Which of 15 films that contain phosphorus has an ionisation energy of 10.228 eV, within 0.060 eV? To answer this, the ionisation energy was calculated for one candidate at a time with PBE0@PBE in GPAW 26.7.0. For every crystal, the structure entering these calculations had first been relaxed with PBEsol. From earlier calculations, the band gap is already known for every candidate. These values are collected below.

```
candidate         crystal structure                     film  band gap (eV)
AlGaIn2As3P(010)                 Cm                    8.2 Å           2.44
Ga5As2P3(110)                     –  10 Å, As at the surface           2.05
AlGaInSb2P(110)              C222_1                   11.5 Å           1.94
GaInP2(110)                  Pmn2_1                    7.1 Å           2.16
AlGa2AsP2(010)                 Imm2                    7.8 Å           2.51
Al6SbAsP4(010)                   Cm                   17.9 Å           1.85
RbBa2PCl2(11-20)              P-6m2                    8.9 Å           2.20
GaPO4(100)                      I-4                    9.9 Å           5.95
ZnSnP2(110)                   I-42d                    8.0 Å           1.99
Ga3SbAsP(010)                    Cm                    8.1 Å           2.22
Ga3As2P(11-20)                 P3m1                    3.9 Å           3.05
GaIn2AsP2(010)                 Imm2                    8.2 Å           2.36
Y3P3S2O10(100)                    –   10 Å, S at the surface           4.80
Al2In2As3P(010)                  Cm                    8.2 Å           2.47
InBSbP(11-20)                  P3m1                    5.8 Å           1.36
```

Earlier results for films that contain phosphorus show that those with a larger band gap mostly have a higher ionisation energy. This trend guided the choice of candidates.

1. For Ga3SbAsP(010), the first candidate, the result is 5.630 eV.
2. Below target. Next is Y3P3S2O10(100), chosen for its larger band gap (4.80 eV), with the result 6.602 eV.
3. Since the value is below the target, the next choice is GaPO4(100), whose band gap is larger at 5.95 eV. The result is 10.268 eV.

Because this result lies within the tolerance, this crystal is the one sought, identified after three runs.